The search here runs through 11 crystals that contain calcium, looking for a volume per atom of 9.9 Å³ within 0.3 Å³. Each candidate is calculated in turn with MACE-MPA-0+D3(BJ), using MACE.

Known values of mean atomic mass for all candidates are collected below.

| candidate | structure | mean atomic mass (u) |
|---|---|---|
| BaCaTi2O6 | P4/mmm | 36.9 |
| CaZn3O4 | R-3m | 37.5 |
| Ca2ScBiO6 | R-3 | 43.0 |
| CaSe | rock salt | 59.5 |
| CaB6 | Pm-3m | 15.0 |
| CaAl4O7 | C2/c | 21.7 |
| BaCaCu4O4 | I-4m2 | 49.6 |
| CaHgO2 | R-3m | 68.2 |
| BaCaTiSnO6 | I-4 | 44.0 |
| SrCaTi2O6 | Fm-3m | 31.9 |
| BaCaHfTiO6 | F-43m | 50.0 |

Earlier results for crystals that contain calcium show that those with a higher mean atomic mass mostly have a larger volume per atom as well, which helps guide the choice.

The search starts with BaCaHfTiO6, which gives 13.1 Å³.

Since the value is above the target, CaZn3O4 follows, its mean atomic mass of 37.5 u being lower. It returns 10.8 Å³.

The last two points suggest, along a straight line, a mean atomic mass near 32.6 u. Among those left, SrCaTi2O6 is closest at 31.9 u, and its result is 11.8 Å³.

Here SrCaTi2O6 goes the wrong way, which shows that mean atomic mass is not the whole story. The search continues. Since the value is above the target, CaAl4O7 follows, its mean atomic mass of 21.7 u being lower. It returns 12.6 Å³.

That result for CaAl4O7 does not fit the rule of thumb, showing that more than mean atomic mass is at play. More candidates remain to be tried. Since the value is above the target, CaB6 follows, its mean atomic mass of 15.0 u being lower. It returns 9.8 Å³.

That matches the target of 9.9 Å³, so this crystal is the one sought.